**Matching a target density within crystals of space group P4/mcc**

Looking among 9 crystals of space group P4/mcc for a density of 7.95 g/cm³ within 0.10 g/cm³. Density is calculated for one candidate at a time, with PBE in VASP. Candidates and their known mean atomic mass:

| candidate | mean atomic mass (u) |
|---|---|
| Nb4WSi | 97.3 |
| Sr2ZrSnO6 | 48.1 |
| Sr2ZrTiO6 | 41.0 |
| Sr2HfRuO6 | 55.1 |
| Sr2TiRuO6 | 42.0 |
| Sr2ZrRuO6 | 46.4 |
| NbTe4 | 120.7 |
| Nb4CoP | 76.9 |
| Nb4NiSi | 76.4 |

The choice is guided by earlier results for crystals of space group P4/mcc: where the mean atomic mass is higher, the density is mostly higher. First candidate: Nb4CoP, density 8.14 g/cm³. This is too high, so a crystal with a lower mean atomic mass is taken next: Sr2HfRuO6, whose mean atomic mass is 55.1 u. It gives 6.94 g/cm³. The last two results, joined by a straight line, reach the target at a mean atomic mass of approximately 73.4 u. The next candidate is therefore Nb4NiSi (76.4 u), giving 7.90 g/cm³. This crystal meets the target of 7.95 g/cm³ within tolerance. Search ends.